## Crystals that contain aluminium: screening by mean nearest-neighbour distance

This section searches 13 crystals that contain aluminium for one whose mean nearest-neighbour distance is 2.49 Å, within 0.03 Å. Each candidate is calculated separately with r2SCAN in VASP 6.6.1. The mean atomic mass of each candidate is already known and is listed below.

```json
[
  {"candidate": "AlInSbP", "structure": "P-4m2", "mean atomic mass (u)": 74},
  {"candidate": "Cr2Al", "structure": "I4/mmm", "mean atomic mass (u)": 44},
  {"candidate": "TaNbAl2O8", "structure": "Immm", "mean atomic mass (u)": 38},
  {"candidate": "YScAl2As4", "structure": "I4/mmm", "mean atomic mass (u)": 61},
  {"candidate": "YAlO3", "structure": "Cm", "mean atomic mass (u)": 33},
  {"candidate": "LaAlSe3", "structure": "R-3c", "mean atomic mass (u)": 81},
  {"candidate": "AlGa4Sb2As3", "structure": "R3m", "mean atomic mass (u)": 77},
  {"candidate": "TiAlCoCu", "structure": "Pmm2", "mean atomic mass (u)": 49},
  {"candidate": "AlGa2In2As3P2", "structure": "Cm", "mean atomic mass (u)": 68},
  {"candidate": "AlW3", "structure": "Immm", "mean atomic mass (u)": 145},
  {"candidate": "Al2PN", "structure": "R3m", "mean atomic mass (u)": 25},
  {"candidate": "Sc2Al3InCu3O12", "structure": "Cm", "mean atomic mass (u)": 32},
  {"candidate": "TiNb2Al9", "structure": "C2/m", "mean atomic mass (u)": 40}
]
```

Previous results for crystals that contain aluminium show mean atomic mass and mean nearest-neighbour distance rising together in most cases, those with a higher mean atomic mass having a larger mean nearest-neighbour distance. This was used to direct the search.

The search begins with YAlO3, which gives 1.94 Å.

To raise the result, a candidate with a higher mean atomic mass is selected: AlGa4Sb2As3 (77 u), giving 2.50 Å.

As the result lies within the tolerance, the search ended with this crystal.